Search for a wanted ionisation energy among films with (010) faces

This memo describes a search among 11 films with (010) faces for a crystal whose ionisation energy is 3.3 eV, within 0.1 eV. Each candidate is calculated in turn with LDA in CP2K 2026.2.

Previous calculations provide the band gap for all candidates, summarised here.

| candidate | crystal structure | film | band gap (eV) |
|---|---|---|---|
| Al2GaAs2P(010) | Imm2 | 17.8 Å | 1.0 |
| V2O5(010) | Pmmn | 5.8 Å | 1.0 |
| BiSbTe2S(010) | Pm | 14.7 Å | 0.4 |
| Ga2S3(010) | Cc | 9.5 Å | 1.8 |
| CdSiN2(010) | Pna2_1 | 16.7 Å | 1.6 |
| NaNO2(010) | Imm2 | 10.8 Å | 1.9 |
| KClO3(010) | – | 8 Å, O at the surface | 4.8 |
| YSc2N3(010) | Immm | 4.6 Å | 0.3 |
| Mg3Zn2O5(010) | Immm | 4.2 Å | 2.2 |
| Sc2Al4Ga3N9(010) | – | 14 Å, Sc at the surface | 1.5 |
| GaIn2As3(010) | Imm2 | 12.6 Å | 0.5 |

For films with (010) faces, earlier results indicate that the ionisation energy is mostly higher where the band gap is larger. The choice of candidates follows this trend.

1. A first calculation for Mg3Zn2O5(010) gives an ionisation energy of 5.3 eV.
2. Since the value is too high, the next choice is YSc2N3(010), with a smaller band gap of 0.3 eV. The result is 3.4 eV.

The result lies within the tolerance, which makes this the crystal the search set out to find.